For BeSe (zinc blende), the share of Se replaced by S giving a linear thermal expansion coefficient at 300 K of 7.20 ×10⁻⁶/K, to within 0.07 ×10⁻⁶/K, was sought through a series of calculations with PET-OMAD-S in UPET. At no setting other than 0, 25, 50, 75 and 100 % was a run possible.

The run at 75 % came first and gave 6.20 ×10⁻⁶/K. The value lay below the target. Since a single run gave no direction, a second was made at 25 %, giving 6.80 ×10⁻⁶/K. The change was in the right direction but too small. A run further along, at 0 %, gave 7.15 ×10⁻⁶/K. This lay within the tolerance, and no further settings were tried.